Candidates: 11 crystals that contain copper. Target phonon-limited resistivity at 300 K: 50 μΩ cm, within 1 μΩ cm. Method: PBEsol in the unnamed plane-wave code, one candidate at a time.

Each candidate has a Drude plasma energy from earlier calculations. These are listed below.

| candidate | structure | Drude plasma energy (eV) |
|---|---|---|
| LaCuSi | P6_3/mmc | 2.484 |
| ZnCu | Pmma | 9.405 |
| YCu5 | P6/mmm | 5.744 |
| CuAgPt | half-Heusler | 2.824 |
| Cu2PtRh | P4mm | 5.495 |
| Al4CuRh | I422 | 6.312 |
| CuIr | P-3m1 | 6.358 |
| Ta2CuRu | P4mm | 3.923 |
| CuRh | Pmmn | 5.076 |
| Ga2Cu3Ag | P3m1 | 8.141 |
| Ni3CuSn2 | P6/mmm | 4.559 |

Earlier results cover crystals that contain copper. In these, the phonon-limited resistivity at 300 K is mostly lower where the Drude plasma energy is higher. The search uses this as a guide.

1. The opening candidate, CuIr, yields 11 μΩ cm.
2. This undershoots. The search turns to CuAgPt, whose Drude plasma energy is lower at 2.824 eV. The result is 14 μΩ cm.
3. That is too low. The next candidate has a lower Drude plasma energy: LaCuSi, at 2.484 eV. It gives 50 μΩ cm.

This crystal meets the target of 50 μΩ cm. The search stops.